Searching over the strain along [001] under uniaxial stress to reach a target volume per atom for NaZnP (P4/nmm)

In this example we wanted to know at which strain along [001] under uniaxial stress the volume per atom of NaZnP (P4/nmm) reached 18.51 Å³, within 0.03 Å³. We answered this with PBEsol calculations in VASP. We restricted ourselves to -3, -1.5, 0, +1.5 and +3 %, because no calculations could be carried out at any other setting.

Our first run was at 0 %. It gave 18.33 Å³.

We were too low at this stage. Since stretching a crystal usually gives it more volume, we moved to +1.5 %, on the side that should correct this. That run gave 18.50 Å³.

This was within the tolerance, so the search stopped here.